# Searching crystals that contain titanium for a given volume per atom

The target is a volume per atom of 36.7 Å³, with a tolerance of 1.0 Å³, among 10 crystals that contain titanium. Each candidate is calculated separately with PBE in VASP. For each candidate the mean atomic mass is already available, as listed here.

| candidate | structure | mean atomic mass (u) |
|---|---|---|
| TiMoSe4 | P-43m | 77 |
| Hf2TiTe5 | F-43m | 130 |
| NaTi3 | Cu3Au type | 42 |
| TiMo3Si8 | P4/mmm | 47 |
| TiH3Br | P4mm | 26 |
| Ti2BN3 | P-3m1 | 25 |
| Ti2Te2S | P-3m1 | 77 |
| TiMo3Si8 | Cmmm | 47 |
| TiSn2Te3 | P4mm | 111 |
| Hf2Ti | cubic Laves | 135 |

Earlier results for crystals that contain titanium show that those with a higher mean atomic mass mostly have a larger volume per atom. That guides the choice of the next candidate.

Starting with NaTi3, the calculated volume per atom is 18.8 Å³. The result is below the target, so I moved to a crystal with a higher mean atomic mass, namely TiSn2Te3 at 111 u. It gives 36.3 Å³. That matches the target within the tolerance, so the search stops with this crystal.